Task: find the biaxial strain in the (11-20) plane at which ZnHgSe2 (R3m) has a density of 6.382 g/cm³ (tolerance 0.009 g/cm³). Calculations are run with PBE in VASP. Runs are possible only at the following settings: 0, +0.8, +1.6 and +2.4 %.

At 0 %, 6.503 g/cm³ is obtained.

Because stretching a crystal usually lowers its density, and the value obtained so far is too high, the search was moved to +1.6 %. This run gave 6.388 g/cm³. This falls within the tolerance, so no further settings were tried.